## Pressure needed for the target lattice parameter a of AlInSbP (Pmm2)

Using PET-OMat-S in UPET 0.3.1, we search for the pressure at which the lattice parameter a of AlInSbP (Pmm2) equals 5.3289 Å within 0.0020 Å. Only the settings 0, 0.5, 1, 1.5 and 2 GPa are available for runs.

Starting at 0.5 GPa gives 5.3575 Å. It is known that pressure usually shortens the lattice parameters. With the value too high, the next setting is 1 GPa, and it gives 5.3453 Å. The last two runs, joined by a straight line, point to about 1.67 GPa. The nearest setting available is 1.5 GPa, which gives 5.3329 Å. The last step moved toward the target without reaching it. At 2 GPa, further on, the result is 5.3216 Å. No setting meets the target. 1.5 GPa and 2 GPa are neighbours and bracket 5.3289 Å, yet both miss the tolerance. Closest: 1.5 GPa, at 5.3329 Å. Linear interpolation places the target near 1.68 GPa.